**Finding a target effective electron mass among crystals of space group Fm-3m**

We search 15 crystals of space group Fm-3m for an effective electron mass of 0.31 mₑ within 0.03 mₑ, running r2SCAN in VASP on one candidate after another. Earlier calculations supply the minimum direct gap for every candidate. The table collects these values.

| candidate | minimum direct gap (eV) |
|---|---|
| Sr6BiAsN2 | 0.7 |
| KSbF6 | 6.5 |
| Cs2SnI6 | 0.5 |
| K2TeBr6 | 2.4 |
| NaSbF6 | 6.1 |
| Rb2AgSbCl6 | 2.7 |
| Ba2TaAlO6 | 4.1 |
| Mg2ZrSnO6 | 1.6 |
| SrCaZr2O6 | 3.9 |
| Cs3Bi | 1.2 |
| BaCaHf2O6 | 4.2 |
| Rb2SiF6 | 8.3 |
| K2ScAuCl6 | 2.7 |
| TiSnPb2O6 | 3.1 |
| Rb2KInF6 | 6.4 |

For crystals of space group Fm-3m, earlier results link a larger minimum direct gap to a larger effective electron mass in most cases, and the search follows this trend.

The first calculation, for Rb2KInF6, returns an effective electron mass of 0.56 mₑ.

The result exceeds the target. We move to a smaller minimum direct gap and take BaCaHf2O6 (4.2 eV), which yields 0.50 mₑ.

Above target. Next comes K2TeBr6, with a smaller minimum direct gap (2.4 eV), and the result is 0.39 mₑ.

A linear estimate places the target at about 1.1 eV in minimum direct gap, so we run Cs3Bi, whose minimum direct gap of 1.2 eV is nearest. The result is 0.16 mₑ.

Fitting a straight line to the last two points gives a minimum direct gap of roughly 2.0 eV. Of the remaining crystals, Mg2ZrSnO6 comes closest at 1.6 eV. It yields 0.31 mₑ.

The result lies within the tolerance, so this is the crystal we look for, found after five runs.